We want the lattice parameter c of CdPbSe2 (R3m) to come to 24.142 Å, within 0.010 Å, and ask which pressure achieves this. The answer comes from PBEsol calculations in Quantum ESPRESSO. Only the settings 0, 1, 2 and 4 GPa are open to calculation, and no values in between can be tried.

Starting at 0 GPa, we find 24.248 Å.

So far the value is too high. Physics gives a clear hint here: pressure usually shortens the lattice parameters. Following that hint, we move to 1 GPa and obtain 24.137 Å.

This result lies within the tolerance, which completes the search.

For exactly 24.142 Å, interpolation between the runs suggests a setting of about 0.95 GPa.